**Finding the biaxial strain in the (001) plane that gives LiYO2 (P2_1/c) a target strain normal to the plane**

This search asks which biaxial strain in the (001) plane gives LiYO2 (P2_1/c) a strain normal to the plane of -0.982 %, within 0.200 %. The calculations are done with PBE in Quantum ESPRESSO 7.5. Runs can be done at -2.4, -1.2, +1.2 and +2.4 %, but not at any setting in between or beyond.

Our starting point is +2.4 %, which gives -2.092 %. The value we have is too low, and we know that a crystal that is stretched in a plane usually gets thinner across it. That points us to -1.2 %. This run gives 1.064 %.

A linear estimate from the last two runs points to about +1.1 %. We use +1.2 %, the nearest setting we can run, and obtain -1.074 %. This result is close enough, so no further runs are needed.